# Finding the share of Hf replaced by Ti at which HfO2 (P4_2/nmc) reaches a given band gap

At which share of Hf replaced by Ti does HfO2 (P4_2/nmc) have a band gap of 3.37 eV, within 0.07 eV? The calculations below, done with PBEsol in CP2K 2026.2, answer this. The setup allows runs at 0, 25, 50, 75 and 100 % and at no other settings.

Run one, at 75 %: 2.49 eV. That is too low, and one run does not show which way to go, so the second run is at 100 %. It gives 2.39 eV.

Since that step went the wrong way, the next setting is 50 %, on the other side, giving 3.21 eV. The value moved toward the target but did not reach it. At 25 %, further along, it is 3.38 eV. That is within the tolerance of the target, so the search ends here.